## A search among films with (100) faces for a given ionisation energy

Which of 11 films with (100) faces has an ionisation energy of 3.8 eV, to within 0.1 eV? To answer this, candidates are calculated one after another with PBE, using SIESTA. The structures used here were relaxed beforehand with LDA.

Earlier calculations give the following values of the band gap for the candidates.

```
candidate        crystal structure    film  band gap (eV)
Mg3Zn2O5(100)                 C2/m  17.1 Å            0.2
Ti2Ni2SiGe(100)             Pmn2_1   3.6 Å            0.2
SnPb4Se5(100)               I4/mmm   8.5 Å            0.8
Sc2InN3(100)                  C2/m   9.5 Å            0.2
Ga2O3(100)                    C2/m  11.8 Å            2.4
HfTiO4(100)                P-42_1m   7.0 Å            2.7
K2NiAs2(100)                  Cmcm   6.4 Å            0.5
LiAgS(100)                    Cmcm   4.5 Å            2.4
B3SbAs2(100)                  Imm2   6.9 Å            0.5
ZrTiO4(100)                   P2_1   4.8 Å            2.8
SiPbO4(100)                 Pmn2_1   6.0 Å            0.4
```

The choice among the candidates draws on earlier results for films with (100) faces, in which those with a larger band gap mostly also have a higher ionisation energy.

The first candidate is SiPbO4(100), whose ionisation energy comes out as 7.4 eV.

The last result is too high, so a crystal with a smaller band gap was taken next: Mg3Zn2O5(100), with a band gap of 0.2 eV. It gave 3.8 eV.

The result matches the target of 3.8 eV, so this is the crystal that was looked for.